# Searching crystals that contain bromine for a target minimum direct gap

The goal is a minimum direct gap of 5.4 eV, within 0.2 eV, found among 9 crystals that contain bromine. The minimum direct gap of each candidate is calculated in turn with r2SCAN+D4 in VASP 6.6.1. Before the calculations, each structure was relaxed with PBEsol. The table below gives the mean atomic mass of each candidate, which is known beforehand.

```json
[
  {"candidate": "NaBr (Cmcm)", "mean atomic mass (u)": 51},
  {"candidate": "Na5BrCl4 (R-3m)", "mean atomic mass (u)": 34},
  {"candidate": "CdBiBrO2 (P2_1/m)", "mean atomic mass (u)": 87},
  {"candidate": "CsAuBr3 (I4/mmm)", "mean atomic mass (u)": 114},
  {"candidate": "KLaBrN (R3m)", "mean atomic mass (u)": 68},
  {"candidate": "InBr (Cmcm)", "mean atomic mass (u)": 97},
  {"candidate": "Cu2AgBr3 (I-4m2)", "mean atomic mass (u)": 79},
  {"candidate": "Cs2IBrO6 (Cm)", "mean atomic mass (u)": 57},
  {"candidate": "Li5BrCl4 (R-3m)", "mean atomic mass (u)": 26}
]
```

Earlier results for crystals that contain bromine show that those with a higher mean atomic mass mostly have a smaller minimum direct gap. We use this to choose the next candidate.

The first candidate is Cu2AgBr3. Its minimum direct gap comes out at 0.8 eV. The result is too low. We move to Li5BrCl4, whose mean atomic mass is lower at 26 u, and get 6.2 eV. Drawing a straight line through the last two results, the target should lie near a mean atomic mass of 34 u. The closest remaining candidate is Na5BrCl4 (34 u), which gave 5.1 eV. After three runs, nothing fits. Judging from the results and the search rule, the mean atomic mass we need should lie between 26 u and 34 u, and no candidate left to try has a value there. Nearest was Na5BrCl4, with 5.1 eV.